Band gap of BaZrO3 (cubic perovskite) as a function of share of Zr replaced by Hf

Calculations with LDA in GPAW were used to find the share of Zr replaced by Hf that brings the band gap of BaZrO3 (cubic perovskite) to 3.21 eV within 0.01 eV. Within this data set, the setting takes the values 0, 25, 50 and 75 % only.

Starting at 75 %, the calculation gives 3.39 eV. A value that is too high at the very end of the range leaves only the settings on one side to be tried, and the search accordingly moved to 50 %, where the result was 3.29 eV. Drawing a straight line through the last two points places the target at about 30 %. The run at 25 %, the nearest available setting, gives 3.21 eV. With this result inside the tolerance, the search is complete. It required three runs.